## Pt (fcc): finding the right thickness of a film with (001) faces for a target mean nearest-neighbour distance

Here's the question. At what thickness of a film with (001) faces does the mean nearest-neighbour distance of Pt (fcc) reach 2.7559 Å, within 0.0007 Å? We answer it with MEAM calculations in LAMMPS 22 Jul 2025. Runs are possible at 6, 9.9, 13.9 and 17.9 Å. That's the full list.

First run: 9.9 Å. Result: 2.7449 Å. The value is too low. To see which way it moves, we need a second run. At 17.9 Å it's 2.7560 Å. That is inside the tolerance. We end the search after two runs.